We are looking among 12 crystals that contain scandium for one with a bulk modulus of 178.6 GPa, to within 3.0 GPa. Each candidate is calculated separately with PET-MAD-S 1.6+D3(BJ) in UPET. The table below lists the volume per atom of each candidate, taken from earlier calculations.

<table>
<tr><th>candidate</th><th>structure</th><th>volume per atom (Å³)</th></tr>
<tr><td>YSc3In2N6</td><td>Pmm2</td><td>12.196</td></tr>
<tr><td>YScN2</td><td>C2/m</td><td>12.908</td></tr>
<tr><td>YSc5N6</td><td>P2/m</td><td>11.685</td></tr>
<tr><td>YSc2AlN4</td><td>P2/m</td><td>11.419</td></tr>
<tr><td>YSc2Al2N5</td><td>R3m</td><td>10.567</td></tr>
<tr><td>Sc4GaN5</td><td>R3m</td><td>13.662</td></tr>
<tr><td>Sc2Al2InN5</td><td>R-3m</td><td>10.195</td></tr>
<tr><td>Sc5In3N8</td><td>Cmm2</td><td>11.653</td></tr>
<tr><td>Sc4AlGa3N8</td><td>Cm</td><td>10.054</td></tr>
<tr><td>Sc3Ga3WO12</td><td>R3</td><td>10.756</td></tr>
<tr><td>YSc2GaN4</td><td>P2/m</td><td>11.693</td></tr>
<tr><td>Sc5AlIn2N8</td><td>P2</td><td>11.138</td></tr>
</table>

Among crystals that contain scandium, a larger volume per atom mostly goes with a lower bulk modulus, according to earlier results. This tells us where to look first. For Sc5In3N8, the first candidate, the bulk modulus is 200.5 GPa. To bring the value down we choose a larger volume per atom: YScN2 has 12.908 Å³ and gives 163.6 GPa. Drawing a straight line through the last two points, we expect the target near a volume per atom of 12.398 Å³. So we take YSc3In2N6 (12.196 Å³) and get 190.1 GPa. End of search, three runs in total. To reach 178.6 GPa, the crystal would need a volume per atom between 12.196 Å³ and 12.908 Å³, as both the results and the search rule indicate. None of the remaining untried candidates lies there. The closest value we obtained was 190.1 GPa, for YSc3In2N6.